Finding the strain along [1-100] under uniaxial stress at which WS2 (R3m) has the band gap we want

Take WS2 (R3m). We change its strain along [1-100] under uniaxial stress until the band gap is 1.481 eV, within 0.005 eV. The calculations are HSE06+D3(BJ), done in VASP. The structures were relaxed beforehand. That was done with rev-vdW-DF2. Nothing between the listed points is computed. The available settings are -1.2, 0, +1.2 and +2.4 %.

First try: -1.2 %. That gives 1.585 eV. With the extreme setting yielding an excessive value in the first run, the remaining candidates all lie on a single side. The subsequent calculation at 0 % returns 1.569 eV. The value improved but has not reached the target. So we continue to +2.4 %, which gives 1.484 eV. That result falls inside the tolerance. The search ends here, with three runs in total.

All the runs are collected in the table that follows. The order is the order in which they were made.

```
strain (%)	band gap (eV)
-1.2	1.585
0	1.569
2.4	1.484
```